### A crystal with the wanted maximum atomic spin moment among crystals that contain manganese

The aim is to find, among 12 crystals that contain manganese, one with a maximum atomic spin moment of 3.293 μB, within 0.060 μB. We calculate the maximum atomic spin moment for one candidate at a time with PBE in GPAW. Here is the volume per atom for each candidate, taken from earlier calculations.

```
candidate	volume per atom (Å³)
MnCoNi6 (P4/mmm)	11.19
MnCuP (P-62m)	12.37
RbMnF3 (cubic perovskite)	16.03
MnHg (CsCl type)	18.02
Mn5CdSe6 (C2/m)	20.35
Mn2ZnPd (P4/mmm)	14.67
MnNiTeSe (P3m1)	18.75
RbMnTe2 (I-4m2)	35.28
MnFePt (Imm2)	14.00
Mn3CuAu2Sn2 (Amm2)	16.92
Mn2ZnCdSe4 (Pm)	25.62
MnZnBe4 (F-43m)	9.57
```

In earlier results for crystals that contain manganese, the ones with a larger volume per atom have mostly had a larger maximum atomic spin moment too. We use this to pick the next candidate. We start with MnNiTeSe, which gives 3.598 μB. The result is above the target, so the next candidate should have a smaller volume per atom. Mn2ZnPd, with 14.67 Å³, comes out at 3.557 μB. Since that is too high, we pick MnCoNi6, whose volume per atom is smaller at 11.19 Å³. Its result is 3.252 μB. So this is the crystal we were looking for.